## Finding the biaxial strain in the (001) plane that gives CdTe (zinc blende) a set volume per atom

At which biaxial strain in the (001) plane does the volume per atom of CdTe (zinc blende) come to 34.72 Å³, within 0.05 Å³? We find out with PET-OMAD-S in UPET. We restrict the search to the settings we can compute, which are -2.4, -1.2, 0, +1.2 and +2.4 %.

At +1.2 % the calculation gives 34.51 Å³. Our current result is too low. Because stretching a crystal usually gives it more volume, we choose +2.4 % next. That run gives 34.72 Å³. This lies within the tolerance of the target, so the search ends.